# Screening of crystals that contain rhenium for a set density of states near the Fermi level

This search looks among 12 crystals that contain rhenium for a density of states near the Fermi level of 0.762 states/eV per atom, within 0.020 states/eV per atom, calculating one candidate at a time with PBEsol in FLEUR.

For every candidate, the mean atomic mass is known in advance:

| candidate | structure | mean atomic mass (u) |
|---|---|---|
| Sr2VReO6 | Fm-3m | 51 |
| TiRe | CsCl type | 117 |
| Ga2NiPt4Re | R-3m | 146 |
| Re3W | Pmma | 186 |
| TiTaRe2 | Pmmm | 150 |
| Re7W | Pmmm | 186 |
| ReW3 | P4_2/mmc | 184 |
| ScRe2SiC | Cmcm | 91 |
| Nb2VRe | P2/m | 106 |
| Re3Si | Pm-3n | 147 |
| AlCuRe2 | Pmmm | 116 |
| ReC2 | P6_3/mmc | 70 |

For crystals that contain rhenium, earlier results indicate that the density of states near the Fermi level is mostly higher where the mean atomic mass is higher, which informs the choice of candidate. For the first candidate, Sr2VReO6, the result is 0.420 states/eV per atom. TiRe follows, as its mean atomic mass of 117 u is higher and the last result was too low. The result is 0.750 states/eV per atom. At 0.750 states/eV per atom, TiRe meets the target. In total, two runs were made.